Target: a band gap of 5.25 eV, within 0.30 eV, among 13 crystals that contain fluorine. Calculations run one candidate at a time, with r2SCAN+D3(BJ) in VASP. Relaxation was done separately, with r2SCAN, ahead of these calculations.

The table gives the mean atomic mass of each candidate, known in advance.

| candidate | structure | mean atomic mass (u) |
|---|---|---|
| Ag2F | CdI2 type | 78 |
| CaF2 | rutile | 26 |
| CsSbF6 | R-3 | 46 |
| Na2CuF4 | P2_1/c | 27 |
| Cs2InAgCl2F4 | I4/mmm | 64 |
| InH3NF3 | Aem2 | 24 |
| RbCaCO3F | P-6m2 | 29 |
| CaF2 | fluorite | 26 |
| GaH3NF3 | Aem2 | 18 |
| K2CuF4 | P2_1/c | 31 |
| RbZnCO3F | P-6m2 | 33 |
| RbHgCO3F | P-6m2 | 52 |
| Cs2InAgF6 | Fm-3m | 60 |

The choice follows earlier results for crystals that contain fluorine: those with a higher mean atomic mass mostly have a smaller band gap. The search begins with K2CuF4, whose band gap is 2.23 eV. To raise the result, the next crystal has a lower mean atomic mass: GaH3NF3, at 18 u. Its calculation gives 6.27 eV. A linear estimate from the last two results points to a mean atomic mass near 21 u. The closest remaining candidate is InH3NF3, at 24 u, which gives 5.08 eV. Found after three runs: this crystal is within the tolerance of the target value.